A target product of resistivity and mean free path among crystals of space group I4mm

Among 11 crystals of space group I4mm, we seek one with a product of resistivity and mean free path of 7.26 ×10⁻¹⁶ Ω m², allowing a deviation of 0.60 ×10⁻¹⁶ Ω m². Each candidate is calculated separately with PBEsol, using the unnamed plane-wave code.

The table below shows the volume per atom of every candidate, as known from earlier calculations.

```
candidate  volume per atom (Å³)
BaCuSn3                    26.0
MgGa3Pt                    17.5
AlCuRu                     12.8
HfTi2C2N                   10.6
LaGa3Pt                    19.6
HfTiNbN3                   10.5
BaAuSi2Ge                  20.8
TiTaNbN3                   10.1
SrRhGe3                    19.7
SrMg2InGe                  25.0
TiAlAg                     15.9
```

For crystals of space group I4mm, earlier results show that the volume per atom and the product of resistivity and mean free path mostly rise together, with a larger volume per atom usually meaning a larger product of resistivity and mean free path. This pattern guided which candidates were tried. The first candidate is TiAlAg, which gives 15.72 ×10⁻¹⁶ Ω m². To bring the value down, the search turns to TiTaNbN3, which has a smaller volume per atom of 10.1 Å³. Its result is 5.13 ×10⁻¹⁶ Ω m². According to a linear estimate based on the last two results, a volume per atom of about 11.3 Å³ should meet the target. Of the remaining candidates, HfTi2C2N lies closest at 10.6 Å³, and the calculation returns 12.41 ×10⁻¹⁶ Ω m². The result is too high. A crystal with a smaller volume per atom is chosen next, namely HfTiNbN3, with 10.5 Å³, and the calculation gives 7.16 ×10⁻¹⁶ Ω m². This crystal is the one that was looked for, and the search stopped here.